## Search over biaxial strain in the (0001) plane for a target density of Ti2SiGe (P-6m2)

Calculations (optB88-vdW, SIESTA 5.4.2) are used to find at which biaxial strain in the (0001) plane the density of Ti2SiGe (P-6m2) equals 4.594 g/cm³, to within 0.008 g/cm³. Calculations can be carried out at -2.4, -1.6, -0.8 and 0 % and at no other settings.

The search begins at 0 %, which gives 4.579 g/cm³. Result so far: too low. It is known that stretching a crystal usually lowers its density. Accordingly, -1.6 % was run next and gave 4.658 g/cm³. Bracketed by -1.6 % and 0 %, the target is next sought at -0.8 %: 4.618 g/cm³. No setting meets the tolerance. The target of 4.594 g/cm³ lies between the results for -0.8 % and 0 %, which are neighbouring settings, but neither result is close enough. The closest is 0 %, with 4.579 g/cm³. A straight line between the two results reaches the target at about -0.31 %.